The task is to identify which of 11 crystals of three elements has an effective hole mass of 0.16 mₑ within 0.04 mₑ. Candidates are calculated one after another with r2SCAN, using VASP. The band gap of each candidate, known from earlier calculations, is listed in the following table.

```
candidate          band gap (eV)
MgCd2Se3 (P3m1)             1.52
Li8I7Cl (Fm-3m)             4.44
LiTaO3 (P4/mbm)             2.88
AlBP2 (P-4m2)               0.95
Mg4ZnO5 (C2/m)              4.36
ScBN2 (P3m1)                2.47
Sc3InN4 (C2/c)              1.44
In5AsP4 (R3m)               0.71
Na2Zn2O3 (P2_1/c)           1.57
Hf5GeN8 (R-3m)              1.08
Ga5In2As7 (Cm)              0.51
```

Earlier results for crystals of three elements show that those with a larger band gap mostly have a larger effective hole mass. This was used to guide the choice of candidates.

The calculation for Mg4ZnO5, chosen as the first candidate, gives 1.25 mₑ. This result is too high, so a crystal with a smaller band gap is taken next: Sc3InN4, with a band gap of 1.44 eV. It gives 0.60 mₑ. A crystal with a smaller band gap is required because the result lies above the target. Ga5In2As7, with a band gap of 0.51 eV, is calculated next and gives 0.09 mₑ. A linear estimate from the two most recent results points to a band gap of about 0.64 eV. The nearest remaining candidate is In5AsP4, with 0.71 eV, for which 0.15 mₑ is obtained. As this value lies within the tolerance of the target, the search among the crystals was concluded with this candidate.